## Finding the number of layers at which CoO2 (CdI2 type) has a desired density of states near the Fermi level

To establish the number of layers at which the density of states near the Fermi level of CoO2 (CdI2 type) equaled 0.871 states/eV per atom to within 0.005 states/eV per atom, a series of rev-vdW-DF2 calculations was run in VASP. Only the settings 1, 2, 3 and 4 layers were available for the calculations.

A first calculation was performed at 1 layer and yielded 0.758 states/eV per atom.

Since the opening run at an outermost setting fell short of the target, the search continued on the one remaining side, with 2 layers, which yielded 0.842 states/eV per atom.

Since the last change was in the correct direction but too small, we continued to 3 layers and obtained 0.862 states/eV per atom.

The previous step moved toward the target without reaching it. A run further along, at 4 layers, yielded 0.874 states/eV per atom.

This met the target of 0.871 states/eV per atom within the tolerance, completing the search after four runs.